## Finding a crystal with a chosen Debye temperature among crystals that contain barium

The question here is which of 10 crystals that contain barium has a Debye temperature of 310 K, within 8 K. The Debye temperature is calculated one candidate at a time with PET-OMAD-S in UPET.

The following table lists the mean nearest-neighbour distance of each candidate, taken from earlier calculations.

```
candidate           mean nearest-neighbour distance (Å)
BaZn2P2 (I4/mmm)                                  2.632
Ba4TeSe3 (Pm-3m)                                  3.336
BaHgO2 (R-3m)                                     2.137
Ba3Li (Fm-3m)                                     3.954
Ba3Sr (Fm-3m)                                     4.180
Ba2Hg (I4/mmm)                                    3.509
BaHfPt2 (Amm2)                                    2.792
BaGe2Sn (Cmcm)                                    2.909
Ba2SrAl3Ge3H3 (R3)                                2.139
BaSrCd4As4 (C2/m)                                 2.809
```

Earlier results for crystals that contain barium show that those with a larger mean nearest-neighbour distance mostly have a lower Debye temperature. This guides the choice of the next candidate.

1. The search begins with Ba4TeSe3. Its calculated Debye temperature is 192 K.
2. The result lies below the target. We therefore move to a smaller mean nearest-neighbour distance and calculate Ba2SrAl3Ge3H3 (2.139 Å), which yields 336 K.
3. That is above the target, so we choose BaZn2P2, whose mean nearest-neighbour distance of 2.632 Å is larger. It gives 305 K.

This is the crystal that was looked for, so the search ends here.